Using r2SCAN in VASP 6.6.1, I looked for the share of Ni replaced by Rh that brings the density of states near the Fermi level of AlNi2Cu (Pmm2) to 0.65 states/eV per atom, to within 0.01 states/eV per atom. Before these calculations, the structures had been relaxed with PBEsol. I should say that runs are possible at 0, 25, 50, 75 and 100 % and at nothing in between.

The first run, at 75 %, gave 0.77 states/eV per atom.

This is above the target, but a single run doesn't show which way to move. A second run at 100 % gave 0.81 states/eV per atom.

A straight line through the last two runs reaches the target at about 0 %. The nearest setting available is 0 %, which gave 0.59 states/eV per atom.

The linear estimate from the two latest runs is about 27 %. At 25 %, the nearest setting available, the result was 0.65 states/eV per atom.

That meets the target within the tolerance, so there was no need to go further. In all, the search used four runs.

The table below lists every run from the steps above, in the order they were done.

| share replaced (%) | DOS within 0.4 eV of the Fermi level (states/eV per atom) |
|---|---|
| 75 | 0.77 |
| 100 | 0.81 |
| 0 | 0.59 |
| 25 | 0.65 |